**Selecting from crystals that contain aluminium by volume per atom**

The task is to find a crystal with a volume per atom of 12.3 Å³, within 0.5 Å³, among 9 crystals that contain aluminium. The volume per atom of each candidate is computed separately with PET-OMat-S+D3(BJ) in UPET. Known values of the mean atomic mass for the candidates are as follows.

```
candidate	mean atomic mass (u)
LiAlC (half-Heusler)	15.31
AlAs (wurtzite)	50.95
Al2Ga2BP5 (R3m)	35.91
Al2SeS (R3m)	41.25
Sc2AlN3 (R3)	26.49
AlIn2P3 (Imm2)	58.26
YSc4Al2N7 (R3m)	30.05
ScAl2GaP4 (Pm)	36.57
Al2S3 (P-3m1)	30.03
```

The choice is guided by a trend seen in earlier results for crystals that contain aluminium: a higher mean atomic mass mostly comes with a larger volume per atom.

1. The first candidate is AlAs. Its volume per atom comes out as 22.8 Å³.
2. The value exceeds the target, so the choice moves to a lower mean atomic mass. Sc2AlN3 (26.49 u) gives 12.3 Å³.

The result meets the target of 12.3 Å³, so this is the crystal that was looked for.